In this section, the share of Al replaced by Ga was sought at which the density of Al3InSb4 (P-43m) reached 4.60 g/cm³ to within 0.05 g/cm³. The runs were made with r2SCAN in GPAW 26.7.0. Calculations could be performed at 0, 33.3, 66.7 and 100 %, and at these settings alone.

Starting at 66.7 %, the calculation gave 5.26 g/cm³. As the result lay above the target and the direction was not yet known, a second run was made at 0 %. This gave 4.63 g/cm³. The result was therefore close enough to the target of 4.60 g/cm³, and no further runs were made.